Which share of Li replaced by Ag gives Li3In2 (R-3m) a lattice parameter a of 4.833 Å, within 0.005 Å? This is found by calculation, with r2SCAN in the unnamed code. Runs are possible only at 0, 33.3, 66.7 and 100 %.

The first run, at 66.7 %, gives 4.796 Å.

That is too low, and one run does not show which way to go. A second run at 100 % gives 4.831 Å.

This lies close enough to the target of 4.833 Å, and the search stops after two runs.